Target: change in volume per atom equal to 1.8 % within 0.2 %, among 10 bismuth-doped crystals. Method PBE, code SIESTA, one candidate per run. Earlier calculations give the following distances to the site's neighbours for the candidates:

```
candidate	crystal structure	defect	mean distance to neighbours (Å)
Zn2Sn3O8	P6_3mc	Bi-doped, cell of 26 atoms	2.445
NaLuS2	R-3m	Bi-doped, cell of 28 atoms	2.834
SiSn3O8	R-3	Bi-doped, cell of 24 atoms	2.299
K2Te	Immm	Bi-doped, +1% biaxial strain in the (110) plane, cell of 24 atoms	3.652
KSrCO3F	Amm2	Bi-doped, +2% biaxial strain in the (11-20) plane, cell of 28 atoms	2.652
SiGeSn2O8	Cmmm	Bi-doped, cell of 24 atoms	2.209
CdSnO3	R32	Bi-doped, cell of 30 atoms	2.296
HgTe	P3_121	Bi-doped, cell of 24 atoms	2.974
MnZn5Se6	Pmm2	Bi-doped, cell of 24 atoms	2.715
SrTiO3	P4/mmm	Bi-doped, +1% biaxial strain in the (001) plane, cell of 30 atoms	2.773
```

In bismuth-doped crystals, the distance to the site's neighbours and change in volume per atom have mostly moved in opposite directions in earlier results: a larger distance to the site's neighbours, a smaller change in volume per atom. That is used to pick the next candidate. The calculated change in volume per atom of Bi-doped SiGeSn2O8, the first candidate, is 3.9 %. Too high, so next a crystal with a larger distance to the site's neighbours: Bi-doped Zn2Sn3O8 (2.445 Å), which gives 12.0 %. The rule of thumb fails for Bi-doped Zn2Sn3O8: its result is further from the target, so distance to the site's neighbours is not all that counts. Since the value is too high, a larger distance to the site's neighbours is needed. Bi-doped HgTe, with 2.974 Å, gives 0.0 %. Linear estimate from the last two points: distance to the site's neighbours about 2.895 Å. Nearest candidate left: Bi-doped NaLuS2 at 2.834 Å. Result: 1.9 %. This crystal meets the target within the tolerance. Total: four runs.